Which of 12 chlorine-doped crystals has a substitution energy of 4.76 eV, within 0.20 eV? I calculated the substitution energy with PBEsol in VASP 6.6.1, one candidate at a time.

Earlier calculations give the distance to the site's neighbours of all candidates, as listed below.

| candidate | crystal structure | defect | mean distance to neighbours (Å) |
|---|---|---|---|
| TaWN2 | Pmm2 | Cl-doped, cell of 32 atoms | 2.35 |
| Hf2TiN3 | Immm | Cl-doped, cell of 30 atoms | 2.45 |
| NaInS2 | R-3m | Cl-doped, cell of 28 atoms | 2.87 |
| Cu7AgO4 | P2/m | Cl-doped, cell of 24 atoms | 2.40 |
| Hg4Te3S | P-43m | Cl-doped, cell of 32 atoms | 2.93 |
| ZrHf5N6 | P2/m | Cl-doped, cell of 24 atoms | 2.48 |
| Mg6TeSe3S2 | P3m1 | Cl-doped, cell of 48 atoms | 2.65 |
| Zn6TeSe3S2 | Pm | Cl-doped, cell of 24 atoms | 2.58 |
| Ca6Pb2SeN | Fm-3m | Cl-doped, cell of 40 atoms | 2.76 |
| AlF3 | R-3c | Cl-doped, cell of 32 atoms | 2.19 |
| Zr2HfTiO8 | Pm | Cl-doped, cell of 24 atoms | 2.54 |
| Ti5S8 | C2/m | Cl-doped, cell of 26 atoms | 2.56 |

For chlorine-doped crystals, earlier results indicate that a larger distance to the site's neighbours mostly goes with a smaller value of substitution energy, and I chose the candidates with this in mind.

For the first candidate, Cl-doped Hg4Te3S, the substitution energy is -0.31 eV. That is too low, so I turned next to a crystal with a smaller distance to the site's neighbours: Cl-doped Hf2TiN3, whose distance to the site's neighbours is 2.45 Å. It gives 4.90 eV. This crystal is the one I was looking for.